Among 11 point defects in crystals that contain sulfur, we seek one with a change in volume per atom of 3.588 % (within 0.200 %). Candidates are calculated singly, with r2SCAN+D3(BJ) in the unnamed code, until one meets this. Previous calculations provide the distance to the site's neighbours of each candidate, and the table below gathers them together.

```
candidate   crystal structure                      defect  mean distance to neighbours (Å)
WS2                  P6_3/mmc  Te-doped, cell of 24 atoms                             2.54
In2S3                    R-3c  Bi-doped, cell of 30 atoms                             2.93
Zr3PtTe4S4                 Pm  Cl-doped, cell of 24 atoms                             2.89
TaW3Te2S6                P3m1  Cl-doped, cell of 36 atoms                             2.47
ZrHfTiS6                 P3m1   N-doped, cell of 36 atoms                             2.06
GeS2                 P4_2/nmc  Cr-doped, cell of 24 atoms                             2.18
Nb2Sn2SeS7               P3m1  Ga-doped, cell of 36 atoms                             2.53
W2SeS3                  P-3m1                    16.7% As                             2.60
NbMo3S8                 P-6m2                     12.5% P                             2.40
TaS2                 P6_3/mmc   P-doped, cell of 24 atoms                             2.45
TiPt3Se7S                  Pm  Te-doped, cell of 24 atoms                             2.61
```

Among point defects in crystals that contain sulfur, a larger distance to the site's neighbours has mostly gone together with a larger change in volume per atom in earlier results, and this is used to choose among the candidates.

For the first candidate, N-doped ZrHfTiS6, the change in volume per atom comes out at -2.142 %. As the result lies below the target, the next choice is Cl-doped Zr3PtTe4S4, with a larger distance to the site's neighbours of 2.89 Å. It gives 0.215 %. The result is below the target. We therefore move to a larger distance to the site's neighbours and take Bi-doped In2S3 (2.93 Å), which gives 3.574 %. That matches the target, 3.588 %, and the search ends here.